To find the biaxial strain in the (110) plane at which Cu2O (Pn-3m) has a volume per atom of 13.09 Å³ within 0.01 Å³, runs at several settings are calculated with rigid-ion Morse in LAMMPS. Calculations are available only at 0, +0.8, +1.6 and +2.4 %.

The first run, at 0 %, gives 12.98 Å³. The value found up to this point is too low. Stretching a crystal usually gives it more volume, so the search moves to +1.6 %, where the result is 13.06 Å³. By a linear estimate from the last two runs, the target lies at about +2.20 %. The closest setting that can be used is +2.4 %, and it gives 13.09 Å³. The target is reached within the tolerance, and the search finishes here.